### Identifying, among films that contain titanium, a crystal with a specified surface energy

To find a crystal with a surface energy of 2.365 J/m², within 0.050 J/m², among 9 films that contain titanium, the candidates are calculated successively with rigid-ion Morse in LAMMPS 22 Jul 2025. The mean nearest-neighbour distance of each candidate is known from earlier calculations and is listed below.

| candidate | crystal structure | film | mean nearest-neighbour distance (Å) |
|---|---|---|---|
| Sr2TiO4(100) | I4/mmm | 5.8 Å | 2.1100 |
| Ba2TiO4(001) | I4/mmm | 13.5 Å | 2.2113 |
| TiSiO4(100) | Pmn2_1 | 4.2 Å | 1.6909 |
| BaSrTiO4(100) | I4mm | 3.9 Å | 2.1205 |
| Li2TiCoO4(010) | C2/m | 7.4 Å | 1.9253 |
| TiNiO3(0001) | R-3 | 4.6 Å | 1.7794 |
| Li2TiO3(010) | Immm | 3.9 Å | 1.9372 |
| CaTiO3(100) | Pnma | 10.9 Å | 1.9848 |
| Sc2TiSiO7(010) | Cm | 4.3 Å | 1.7557 |

Previous results for films that contain titanium indicate that the surface energy is mostly lower where the mean nearest-neighbour distance is larger. This relation informs the selection.

Sc2TiSiO7(010) is calculated first and gives 1.594 J/m².

Since the value falls short of the target, the next candidate should have a smaller mean nearest-neighbour distance. The choice falls on TiSiO4(100) (1.6909 Å), which gives 2.352 J/m².

The result matches the target of 2.365 J/m², so this crystal is the one sought.